Which biaxial strain in the (0001) plane brings the band gap of WMoTeSe3 (P3m1) to 0.513 eV, give or take 0.010 eV? Runs with LDA in Quantum ESPRESSO 7.5 settle it. These calculations start from structures that had already been relaxed with r2SCAN+D3(BJ). The available runs cover -3.6, -2.4, -1.2 and 0 % and nothing in between.

The search opens at 0 %, where the result is 0.383 eV. With the first run at an extreme setting already falling short, the search can move in one direction only. It continues with −1.2 % and obtains 0.519 eV. This lies close enough to the target to end the search. Between the runs, interpolation puts the exact value of 0.513 eV at about −1.15 %.